Which biaxial strain in the (001) plane gives Li2O (antifluorite) the minimum optical phonon frequency we want?

At which biaxial strain in the (001) plane does the minimum optical phonon frequency of Li2O (antifluorite) reach 406.5 cm⁻¹, to within 3.0 cm⁻¹? Calculations with PBE in Quantum ESPRESSO 7.5 can answer that. The search is confined to 0, +1.2, +2.4 and +3.6 %, as these are the only settings at which runs can be made.

Starting at 0 %, the calculation gives 423.8 cm⁻¹. With the first run at a limit of the range and its value too high, the remaining candidates all lie on one side. Trying +2.4 % next gives 387.6 cm⁻¹. By a linear estimate from the last two runs, the target lies near +1.1 %. The run at +1.2 %, the nearest setting available, gives 405.8 cm⁻¹. Close enough: the search is complete.